Pressure and the density of Cu (fcc)

For Cu (fcc), which pressure gives a density of 9.618 g/cm³, within 0.020 g/cm³? Each run is a PBEsol calculation in VASP 6.6.1. The calculations can be done at 0, 1.5, 3 and 6 GPa and at no other setting.

Start at 0 GPa. Result: 9.291 g/cm³. Because pressure raises the density and the current value is too low, the next setting to try is 1.5 GPa. This yields 9.373 g/cm³. From the last two runs, a straight line puts the target at about 6.0 GPa. At 6 GPa the value is 9.609 g/cm³. That meets the tolerance, and the search stops after three runs.